Our task is to find, among 8 films that contain silver, a crystal whose electron affinity is 3.486 eV, within 0.080 eV. Each candidate is calculated in turn with PBE, using SIESTA. The atomic positions and cell shapes come from an earlier relaxation with PBEsol. Earlier calculations have already provided the band gap for all candidates. They are collected in the following table.

| candidate | crystal structure | film | band gap (eV) |
|---|---|---|---|
| CuAgI2(11-20) | P3m1 | 8.6 Å | 1.966 |
| Ag8SeO3(111) | – | 11 Å, Se at the surface | 0.651 |
| Ag2O(111) | – | 11 Å, O at the surface | 0.415 |
| Ag8SO3(111) | – | 11 Å, S at the surface | 0.648 |
| AgO(001) | I4_1/a | 11.5 Å | 0.252 |
| Ag2GeO3(100) | Pmmn | 6.1 Å | 0.215 |
| KAgSiO3(001) | C2/c | 10.0 Å | 2.232 |
| CrAgS2(11-20) | R3m | 6.9 Å | 0.154 |

Among films that contain silver, a larger band gap has mostly gone together with a smaller electron affinity in earlier results, and this guides our choice.

We begin with Ag2O(111), for which the calculation gives 4.458 eV. Since we are above the target, we choose a crystal with a larger band gap. Ag8SO3(111), at 0.648 eV, gives 4.377 eV. This is too high, so we turn to a crystal with a larger band gap: Ag8SeO3(111), whose band gap is 0.651 eV. It gives 4.288 eV. Too high, then, and so the next candidate should have a larger band gap. We take CuAgI2(11-20) (1.966 eV) and find 3.045 eV. After four runs, the search ends without a match. Taken together, the results so far and the rule that guided the search place the wanted crystal at a band gap between 0.651 eV and 1.966 eV, yet none of the untried candidates falls in that range. The closest result was that of CuAgI2(11-20), at 3.045 eV.